# Screening crystals of space group Amm2 for a target mean nearest-neighbour distance

Among 13 crystals of space group Amm2, the search looks for one whose mean nearest-neighbour distance comes to 2.5729 Å, give or take 0.0300 Å, calculating candidates one by one with PET-OMAD-S in UPET 0.3.1.

The mean atomic mass of all candidates is already available and is shown below.

| candidate | mean atomic mass (u) |
|---|---|
| VWB2 | 64.1 |
| Zn4SeS3 | 54.6 |
| KLaHf2O6 | 63.1 |
| Zr2NiPt | 109.1 |
| TaNbCN | 75.0 |
| Ba5NaCaLiN2 | 78.5 |
| TaNbSi2 | 82.5 |
| Ni2Pd3PtSi3 | 79.6 |
| Hf3SnO8 | 65.2 |
| WSnO5 | 54.6 |
| Al3GaSb3P | 68.4 |
| Sc3Ta3Ga2N2 | 84.5 |
| Ta2Ru3MoSi3 | 93.9 |

Earlier results for crystals of space group Amm2 offer a useful guide: among them, a higher mean atomic mass mostly goes with a larger mean nearest-neighbour distance. That pattern shapes the choice of which candidate to try.

The calculation begins with Sc3Ta3Ga2N2 and returns 2.2772 Å. Since the value is below the target, the search moves to a crystal with a higher mean atomic mass, namely Ta2Ru3MoSi3 (93.9 u), which gives 2.4716 Å. That is too low, so the next candidate should have a higher mean atomic mass: Zr2NiPt, with 109.1 u. It gives 2.6980 Å. After three runs, the search ends without a match. Judging by the results gathered so far and the rule that steered the search, the crystal we are looking for should have its mean atomic mass somewhere between 93.9 u and 109.1 u, yet none of the candidates still untried falls in that window. The nearest result came from Ta2Ru3MoSi3, at 2.4716 Å.